Strain along [0001] under uniaxial stress required for a target density in TiNbAlC (P-3m1)

We want to find the strain along [0001] under uniaxial stress that brings the density of TiNbAlC (P-3m1) to 5.181 g/cm³, within 0.006 g/cm³. The density is calculated with PET-OMat-S, using UPET 0.3.1. Runs are possible at -4.5, -3, -1.5 and 0 % and at no other setting.

At -4.5 %, the first calculation gives 5.291 g/cm³. So far the result is too high. It is known that stretching a crystal usually lowers its density, and this points to -1.5 % as the next setting. That run gives 5.220 g/cm³.

From the last two runs, a linear estimate places the target near +0.1 %. The run at 0 %, the nearest available setting, gives 5.179 g/cm³. With this result inside the tolerance, the search for 5.181 g/cm³ is complete after three runs.

The runs discussed so far are summarized below, in the sequence in which they were performed.

```
strain (%)  density (g/cm³)
-4.5                  5.291
-1.5                  5.220
0                     5.179
```